Which pressure yields a lattice parameter a of 3.68 Å (within 0.02 Å) for Al3BSb4 (Pmm2)? We answer with PBEsol calculations in VASP 6.6.1. The set of possible settings consists of 0, 1.5, 3 and 4.5 GPa and nothing in between.

The search begins at 4.5 GPa, which gives 3.46 Å.

We know that pressure usually shortens the lattice parameters. With the current value too low, this points to 3 GPa, which yields 3.68 Å. This meets the target: at 3 GPa, the value is 3.68 Å, close enough to 3.68 Å after two runs.